Here, HSEsol calculations in VASP 6.6.1 locate the biaxial strain in the (001) plane that gives TiSnPb2O6 (P4mm) a band gap of 3.066 eV to within 0.020 eV. A separate method, PBE, supplies the relaxed crystal structures used here. Runs are possible at -4.5, -3, -1.5 and 0 % only.

Starting at 0 %, the calculation gives 3.243 eV. The first result, from a setting at the end of the range, lies above the target. The remaining settings all lie on one side, and the search picks -1.5 % from them. This run returns 3.074 eV. This result is close enough to 3.066 eV, and the search ends after two runs.